**Biaxial strain in its plane and the maximum zone-centre phonon frequency without LO shift of WSeS (single layer)**

Calculations with PET-OMat-S+D3(BJ) in UPET are used to locate the biaxial strain in its plane at which the maximum zone-centre phonon frequency without LO shift of WSeS (single layer) equals 417.9 cm⁻¹ to within 0.5 cm⁻¹. Runs are available only at -1, 0, +1 and +2 %.

At +1 %, the starting point, the result is 414.0 cm⁻¹. Too low, but one run gives no direction. A second run at -1 % yields 419.4 cm⁻¹. A straight line through the last two runs reaches the target at about -0.4 %. The nearest available setting, 0 %, gives 416.9 cm⁻¹. The target of 417.9 cm⁻¹ lies between the results for the neighbouring settings -1 % and 0 %, but neither is within the tolerance. The closest is 0 %, with 416.9 cm⁻¹. A straight line between the two results reaches the target at about -0.4 %.